At which shear strain between [100] and [001] does the mean nearest-neighbour distance of Cu7Ir (P4/mmm) come to 2.539 Å, within 0.003 Å? We answer this with PET-OMat-S calculations in UPET. At present, runs can be done only at 0, +1.8, +3.6 and +5.4 %.

Run 1 at 0 % gives 2.561 Å. Since the first run, at an extreme setting, came out too high, settings on only one side are left. Next: +1.8 %, giving 2.540 Å. This is close enough to the target, and the search ends after two runs.